Using r2SCAN in VASP, I look for the strain along [010] under uniaxial stress at which Ni2PdPtSi4 (Pm) reaches a volume per atom of 13.543 Å³, within 0.009 Å³. The settings I can compute are limited to 0, +1.5, +3 and +4.5 %.

My first run is at 0 %. It gives 13.517 Å³. So far the result is too low. Because stretching a crystal usually gives it more volume, the next run used +3 %. It gives 13.609 Å³. The linear estimate from the last two runs is about +0.8 %. I run the closest setting, +1.5 %, and get 13.562 Å³. I stop here without a hit. The target, 13.543 Å³, falls between the results for the adjacent settings 0 % and +1.5 %, and neither result is close enough. I record +1.5 % as the closest, with 13.562 Å³, and a linear estimate of about +0.9 % for the point where 13.543 Å³ would be reached.

For reference, I give the full list of runs in the order in which they were carried out.

| strain (%) | volume per atom (Å³) |
|---|---|
| 0 | 13.517 |
| 3 | 13.609 |
| 1.5 | 13.562 |